At which thickness of a film with (11-20) faces does the band gap of Cd2TeSe (P3m1) reach 1.63 eV, within 0.05 eV? Calculations with LDA in VASP 6.6.1 answer this. Runs can only be done at 4.4, 6.6, 8.8 and 11 Å. Nothing in between is available.

We start at 4.4 Å and obtain 2.13 eV. With the first run at an extreme setting giving too high a value, there was only one way to go, and 6.6 Å was run next, giving 1.66 eV. This meets the tolerance, which ends the search after two runs.